Determination of the biaxial strain in the (11-20) plane at which Al4C3 (R-3m) attains a prescribed mean nearest-neighbour distance

The following question is considered: at which biaxial strain in the (11-20) plane is a mean nearest-neighbour distance of 1.9980 Å obtained for Al4C3 (R-3m), within 0.0020 Å? It is answered by calculations with PBE in CP2K 2026.2. The settings open to calculation are restricted to 0, +1.5, +3 and +4.5 %.

The first run, at 0 %, gives 1.9690 Å. The value obtained so far is too low. Since stretching a crystal usually moves its atoms apart, the next run is made at +1.5 %, which gives 1.9836 Å. A straight line through the last two runs reaches the target at about +3.0 %. The nearest available setting is +3 %, which gives 1.9981 Å. This is within the tolerance, and the search ends.

All runs described in the preceding paragraphs are collected in the following table, in the order in which they were performed.

```
strain (%)  mean nearest-neighbour distance (Å)
0                                        1.9690
1.5                                      1.9836
3                                        1.9981
```